**Finding a target degree of spin polarisation near the Fermi level among crystals with the Heusler structure**

Goal: which of 9 crystals with the Heusler structure has a degree of spin polarisation near the Fermi level of 83 %, within 2 %? Degree of spin polarisation near the Fermi level calculated one candidate at a time, with WC in GPAW. Before these runs, all structures were relaxed with PBEsol.

Candidates and their mean atomic mass, known in advance:

| candidate | mean atomic mass (u) |
|---|---|
| FeRu2Sn | 94.17 |
| TiCo2Sn | 71.11 |
| HfCo2Sn | 103.77 |
| VFe2Sn | 70.34 |
| VCo2Sn | 71.88 |
| FePd2Pt | 115.94 |
| VMn2Sn | 69.88 |
| FeOs2Sn | 138.75 |
| VNi2Sn | 71.76 |

Among crystals with the Heusler structure, earlier results link a higher mean atomic mass to a lower degree of spin polarisation near the Fermi level in most cases. The choice follows this.

Run 1 is TiCo2Sn. Its degree of spin polarisation near the Fermi level comes out at 50 %.

Under target, so lower mean atomic mass next. Candidate VMn2Sn, mean atomic mass 69.88 u. Result: 82 %.

This is the crystal we were looking for. The search ends.